Search for a given band gap among crystals that contain potassium

Which of 16 crystals that contain potassium has a band gap of 5.92 eV, within a tolerance of 0.20 eV? To answer this, the band gap is computed for each candidate in turn with r2SCAN+rVV10 in the unnamed code.

Each candidate's mean atomic mass has been determined previously and is shown below.

```
candidate                 mean atomic mass (u)
KI (zinc blende)                         83.00
KCdF3 (cubic perovskite)                 41.70
K2PtCl6 (Fm-3m)                          54.00
KI (CsCl type)                           83.00
KZnF3 (cubic perovskite)                 32.29
KBr (CsCl type)                          59.50
KF (CsCl type)                           29.05
K2WO4 (C2/m)                             46.58
KF (P6_3/mmc)                            29.05
K3GaF6 (Fm-3m)                           30.10
K2CO3 (P6_3/mmc)                         23.03
KF (Pm-3m)                               29.05
KMgF3 (cubic perovskite)                 24.08
KCl (CsCl type)                          37.27
K2NiF4 (I4/mmm)                          30.41
KI (rock salt)                           83.00
```

Earlier results for crystals that contain potassium show that those with a higher mean atomic mass mostly have a smaller band gap, and this tendency guides the choice of candidates. The search begins with K2PtCl6, for which the calculation gives 1.95 eV. The value lies below the target. The next candidate is therefore KMgF3, with a lower mean atomic mass of 24.08 u, and its calculation yields 8.33 eV. The last two results, taken along a straight line, suggest a mean atomic mass near 35.38 u. Among those not yet calculated, KCl comes closest at 37.27 u. Its result is 5.87 eV. The value lies within the tolerance of the target, and the crystal sought has been identified after three runs.